Goal of this workflow: among 12 crystals of three elements, find one whose transverse speed of sound is within 0.10 km/s of 4.03 km/s. The candidates are calculated one at a time in GPAW at the PBEsol level. For every candidate the mean atomic mass is known in advance, as shown here.

\begin{tabular}{lr}
\hline
candidate & mean atomic mass (u) \\
\hline
LiGaSi (half-Heusler) & 34.9 \\
Cs4HgP2 (R-3m) & 113.5 \\
Zn3Te2Se (P3m1) & 88.4 \\
TaNiSi (half-Heusler) & 89.2 \\
YAlN2 (P3m1) & 36.0 \\
Ta2VN3 (P-62m) & 75.8 \\
ZnCdO2 (P-4m2) & 52.4 \\
Si7GeC8 (F-43m) & 22.8 \\
V2GeC (R3m) & 46.6 \\
MnCo2Si (Heusler) & 50.2 \\
PdPtTe2 (P-3m1) & 139.2 \\
AlRu2Mo (Heusler) & 81.3 \\
\hline
\end{tabular}

The search draws on a trend seen in earlier results for crystals of three elements: a higher mean atomic mass mostly comes with a lower transverse speed of sound.

Our first calculation is for V2GeC, with a result of 4.14 km/s. That is too high, so we move to a crystal with a higher mean atomic mass: MnCo2Si, at 50.2 u. It gives 3.94 km/s. This is the crystal we were looking for, and the search ends here.